Among 8 crystals with the zinc-blende structure, one with a band gap of 3.528 eV (tolerance 0.080 eV) is sought. Each candidate is calculated in turn with r2SCAN in GPAW. All structures had been relaxed with PBEsol first. Already available for all candidates is the mean atomic mass:

```
candidate	mean atomic mass (u)
BeTe	68.3
BeS	20.5
ZnSe	72.2
BeSe	44.0
GeC	42.3
CuCl	49.5
TaC	96.5
CdS	72.2
```

In earlier results for crystals with the zinc-blende structure, mean atomic masses and band gaps mostly move in opposite directions, a higher mean atomic mass going with a smaller band gap. This guides the choice.

1. CdS comes first and yields 1.560 eV.
2. Below the target, so a lower mean atomic mass is needed: GeC, at 42.3 u, gives 1.906 eV.
3. Too low. Next is BeS, whose mean atomic mass is lower (20.5 u). Result: 3.550 eV.

The result meets 3.528 eV within the tolerance, and this crystal is the one looked for.